# Finding the biaxial strain in the (100) plane at which TiGa3 (I4/mmm) reaches a given mean nearest-neighbour distance

Calculations with PBEsol in Quantum ESPRESSO are used to find a biaxial strain in the (100) plane for TiGa3 (I4/mmm). At that setting, the mean nearest-neighbour distance should equal 2.6443 Å within 0.0005 Å. The choice of setting is limited. A run can be made at -0.8, 0, +0.8 and +1.6 % only.

The first setting is 0 %. It gives 2.6469 Å. So far the result is too high. It is known that stretching a crystal usually moves its atoms apart. The search therefore moves to −0.8 %. The value there is 2.6440 Å. The target of 2.6443 Å is thus met. The search required two runs.